## Volume per atom across crystals that contain cobalt

Question: which of 11 crystals that contain cobalt has a volume per atom of 13.911 Å³, within 0.200 Å³? We calculate the volume per atom one candidate at a time, using CHGNet 0.3.0 in the chgnet package. We list the mean atomic mass of each candidate, which is already known.

| candidate | structure | mean atomic mass (u) |
|---|---|---|
| ZrCo | CsCl type | 75.08 |
| CdCo4CuO8 | F-43m | 38.55 |
| CoNi3Si8 | R-3m | 38.31 |
| TiCo | WC type | 53.40 |
| ZnCoO2 | Cm | 39.08 |
| NbFeCoSi | F-43m | 58.94 |
| Al2CoO4 | spinel | 25.27 |
| ZrGaCo2 | Heusler | 69.70 |
| MnCoSn2O6 | R3 | 44.73 |
| CoSi | P2_13 | 43.51 |
| TiCoSi | P-62m | 44.96 |

For crystals that contain cobalt, earlier results link mean atomic mass and volume per atom. A higher mean atomic mass usually means a larger volume per atom. The choice follows that link.

We start with ZnCoO2. The result is 12.363 Å³. Too low. We move to a higher mean atomic mass and try TiCo (53.40 u). The result is 13.876 Å³. The result is close enough to the target. So this crystal is the one we wanted.